For Ca5As3H (P6_3/mcm), the question was at which biaxial strain in the (0001) plane its in-plane stress would equal 2.880 GPa, within 0.300 GPa. It was answered with MACE-MPA-0+D3(BJ) calculations run in MACE. No runs were possible at settings other than -2, -1, +1 and +2 %.

The starting point was -2 %, where the value came out as -3.099 GPa. The value so far was too low. Since more stretching needs more tensile stress, the next run used -1 %, which gave -1.503 GPa. From the last two runs, a linear estimate placed the target near +1.7 %. The closest setting that could be used was +2 %, where the value was 2.742 GPa. That value was close enough to 2.880 GPa, and the search stopped there, having taken three runs.